# Maximum zone-centre phonon frequency without LO shift of crystals of four elements: search for a target value

Among 13 crystals of four elements, one with a maximum zone-centre phonon frequency without LO shift of 877 cm⁻¹, to within 20 cm⁻¹, is sought. Each candidate is calculated in turn with MACE-MPA-0 in MACE.

Earlier calculations provide the mean nearest-neighbour distance of all candidates. They are listed here.

```
candidate,structure,mean nearest-neighbour distance (Å)
Ti2FeSnC,P4/mmm,2.19
NbWSi2Ge2,Amm2,2.66
Co3W3SiGe2,P-6,2.38
HgSnPb2Te4,P2/m,3.16
ScNbSn2O6,Amm2,2.01
HfTaPb2O6,P4/mmm,2.22
Ba2NbAlO6,Fm-3m,2.16
BaHfAl2O6,P2_1/m,1.88
HfWMoC2,R3m,2.15
TaNb2VN4,R-3m,2.15
HfNb2CN2,P-3m1,2.21
TaNbH2O6,C2/c,1.50
ScAlFe4N2,P-6m2,2.09
```

Among crystals of four elements, a larger mean nearest-neighbour distance has mostly gone with a lower maximum zone-centre phonon frequency without LO shift in earlier results. The search uses this to pick the next candidate.

ScNbSn2O6 comes first and gives a maximum zone-centre phonon frequency without LO shift of 682 cm⁻¹. Too low, so the search moves to a smaller mean nearest-neighbour distance. BaHfAl2O6, with 1.88 Å, gives 883 cm⁻¹. This crystal meets the target of 877 cm⁻¹, so the search stops here.